**Density of Al2GaP3 (Cc) as a function of biaxial strain in the (010) plane**

Goal: find the biaxial strain in the (010) plane at which the density of Al2GaP3 (Cc) equals 2.74 g/cm³ to within 0.01 g/cm³. Method: GFN1-xTB calculations in tblite. Runs can be done at 0, +1.2, +2.4 and +3.6 %, and at no other setting.

Run 1 is at +1.2 % and gives 2.71 g/cm³. At this point the result is too low. It is known that stretching a crystal usually lowers its density. Applying this, the next setting is 0 %, and the run gives 2.76 g/cm³. The search ends without a match. The target of 2.74 g/cm³ lies between the results for the neighbouring settings 0 % and +1.2 %, but neither result is within the tolerance. The closer of the two is 0 %, with 2.76 g/cm³. A straight line between the two results reaches the target at about +0.5 %.